# Finding the biaxial strain in the (001) plane at which HfNbC2 (P4/mmm) reaches a target minimum optical phonon frequency

Calculations with PBEsol in the unnamed code are used to locate the biaxial strain in the (001) plane at which HfNbC2 (P4/mmm) has a minimum optical phonon frequency of 192.1 cm⁻¹, within 2.0 cm⁻¹. Calculations are available only at 0, +1.5, +3 and +4.5 %.

A first calculation at +4.5 % yields 162.6 cm⁻¹. A value that is too low at the extreme setting of the range leaves only one direction open. The search continued with +3 % and obtained 175.3 cm⁻¹. A linear estimate from the last two runs places the target near +1.0 %. The closest setting that can be used is +1.5 %, and it yields 185.6 cm⁻¹. From a linear estimate through the last two points, the target lies at about +0.6 %. The next run therefore uses 0 % and gives 192.8 cm⁻¹. This lies within the tolerance, and the search ends after four runs.